## Determination of the biaxial strain in the (0001) plane at which W4Mo (R-3m) attains a specified density

Calculations with PBEsol in the unnamed code are carried out at several values of the biaxial strain in the (0001) plane until the density of W4Mo (R-3m) lies within 0.03 g/cm³ of 17.50 g/cm³. Runs can be performed only at -1, 0, +1 and +2 %.

At 0 %, the starting point, the result is 17.68 g/cm³.
Given that stretching a crystal usually lowers its density, a value that is too high points towards +1 %. The run at that setting gives 17.48 g/cm³.
That result lies within the tolerance, and the search is complete.
Exactly 17.50 g/cm³ would correspond, on interpolation between the runs, to about +0.90 %.